This search seeks the pressure for which AlP (wurtzite) has a mean nearest-neighbour distance of 2.359 Å, with a tolerance of 0.002 Å. Each run is a PBEsol calculation performed in VASP. Within this study, a crystal can be evaluated at 0, 1, 2, 3 and 4 GPa only.

The first run, at 0 GPa, gives 2.367 Å.

So far the value is too high. It is known that pressure usually brings the atoms closer together. The search therefore moves to 1 GPa, and the result is 2.358 Å.

The result lies within the tolerance, so the search is concluded.

Exactly 2.359 Å would, by interpolation between the runs, correspond to a setting of about 0.89 GPa.